We search 12 crystals that contain niobium for a maximum zone-centre phonon frequency without LO shift of 599 cm⁻¹ within 20 cm⁻¹, computing one candidate at a time with PET-OMAD-S in UPET 0.3.1. Earlier calculations give the mean nearest-neighbour distance for every candidate. We collect these values in the following table.

```
candidate            mean nearest-neighbour distance (Å)
NbN (I4_1md)                                       2.212
TaNb2C3 (P-6m2)                                    2.252
Sr3Nb4Pb3S16 (C2/m)                                2.401
Ti4NbN5 (Immm)                                     2.104
Ti2TaNbSi8 (Amm2)                                  2.498
HfNbSiGe (Pmm2)                                    2.636
TiNbN2 (C2/m)                                      2.132
NbW2Mo (Imm2)                                      2.733
TiTa2NbRu4 (Cmmm)                                  2.665
ScNbS3 (R-3)                                       2.495
NbGaGeC (R3m)                                      2.128
YNbSi4 (Amm2)                                      2.561
```

Among crystals that contain niobium, those with a larger mean nearest-neighbour distance mostly have a lower maximum zone-centre phonon frequency without LO shift in earlier results, and this guides our choice.

The first candidate is NbN, and its maximum zone-centre phonon frequency without LO shift comes out as 531 cm⁻¹. Too low, so you choose Ti4NbN5, whose mean nearest-neighbour distance is smaller at 2.104 Å. The calculation gives 601 cm⁻¹. The value is close enough to 599 cm⁻¹, so this crystal is the answer.